Among 14 crystals of two elements I want to find one with a density of 4.4 g/cm³, within 0.3 g/cm³. The density is computed with PET-OMat-S in UPET for one candidate after another.

Each candidate comes with a known mean atomic mass, given in this table.

```
candidate  structure  mean atomic mass (u)
TaGe2         P6_222                 108.7
Al7Cu          Fm-3m                  31.6
NaIn2         P6/mmm                  84.2
LiCd3       P6_3/mmc                  86.0
Rh2Ru5          C2/m                 101.6
CoCu            Pmm2                  61.2
Co4Cu3          P3m1                  60.9
NiAs        P6_3/mmc                  66.8
Co2Pd          P-3m1                  74.8
CuRh            Cmmm                  83.2
Rh9Mo          P-6m2                 102.2
SiSn            Pnnm                  73.4
Se3S5         I4/mmm                  49.7
Se3S           Im-3m                  67.2
```

Earlier results for crystals of two elements show that those with a higher mean atomic mass mostly have a higher density. I use this to guide my choice. I start with CoCu, whose density comes out at 9.0 g/cm³. Too high, then. I move to Al7Cu, whose mean atomic mass is lower at 31.6 u, and get 3.3 g/cm³. Too low, then. I move to Se3S5, whose mean atomic mass is higher at 49.7 u, and get 4.3 g/cm³. The crystal I was looking for is Se3S5, with 4.3 g/cm³.